# Finding the biaxial strain in the (001) plane that gives BaTiO3 (cubic perovskite) a target volume per atom

Using PBE in GPAW 26.7.0, the biaxial strain in the (001) plane was adjusted from run to run to bring the volume per atom of BaTiO3 (cubic perovskite) to 13.51 Å³, within 0.03 Å³. The available settings are limited to -1.2, 0, +1.2 and +2.4 %.

The search begins at 0 %, which yields 13.10 Å³.

The current value is too low, and stretching a crystal usually gives it more volume. The search therefore continued with +1.2 %, which produced 13.30 Å³.

On a straight-line estimate the target falls at about +2.5 %, so the next run is at the nearest setting, +2.4 %. It gives 13.51 Å³.

As this is close enough to the target of 13.51 Å³, no further runs were needed.